The aim is to find the biaxial strain in the (0001) plane that brings the density of Ta2Nb2CN3 (P3m1) to 11.344 g/cm³, with a tolerance of 0.010 g/cm³. Runs were done with PET-OMat-S in UPET. The available settings are limited to 0, +0.5, +1 and +1.5 %.

The first run, at +1 %, gives 11.271 g/cm³. The value so far is too low. Since stretching a crystal usually lowers its density, the next run uses +0.5 %, which gives 11.345 g/cm³. The run at +0.5 % gives 11.345 g/cm³, which is within the tolerance. The search is therefore complete after two runs. An interpolation between the calculated points places exactly 11.344 g/cm³ at roughly +0.507 %.